The question is at which biaxial strain in the (100) plane the minimum direct gap of W4SeS7 (Cm) reaches 1.25 eV, within 0.01 eV. This can be answered with calculations using PBE+D3(BJ) in VASP. Only the following settings can be run: -3, -2, -1 and 0 %.

The first run, at 0 %, gives 1.44 eV. The first run used a setting at one end of the range, and its value came out too high. That leaves only the settings on one side, so the next run uses -1 %. It gives 1.38 eV. A straight line through the last two runs reaches the target at about -3.2 %. The nearest available setting is -3 %, which gives 1.25 eV. This result is close enough to 1.25 eV, and the search ends after three runs.